Among 12 crystals of space group P6_3mc that contain tellurium, which one has a lattice parameter a of 4.20 Å, within 0.04 Å? We calculate the lattice parameter a one candidate at a time with PET-OMat-S+D3(BJ) in UPET. Each candidate's mean atomic mass is already available, as listed here:

| candidate | mean atomic mass (u) |
|---|---|
| HgTe | 164.1 |
| WTeS | 114.5 |
| GaInTe2 | 109.9 |
| MoTeSe | 100.8 |
| GaTe | 98.7 |
| Ga2TeSe | 86.5 |
| WTeSe | 130.1 |
| MoTeS | 85.2 |
| BiTeCl | 124.0 |
| BiTeI | 154.5 |
| ZnTe | 96.5 |
| ZnPbTe2 | 131.9 |

Earlier results for crystals of space group P6_3mc that contain tellurium show that a higher mean atomic mass mostly goes with a larger lattice parameter a, and we use that to pick the next candidate. The first calculation is for GaTe, and the result is 4.09 Å. We're below the target, so we pick GaInTe2, whose mean atomic mass of 109.9 u is higher. That gives 4.20 Å. This is the one we wanted, and the search ends after two runs.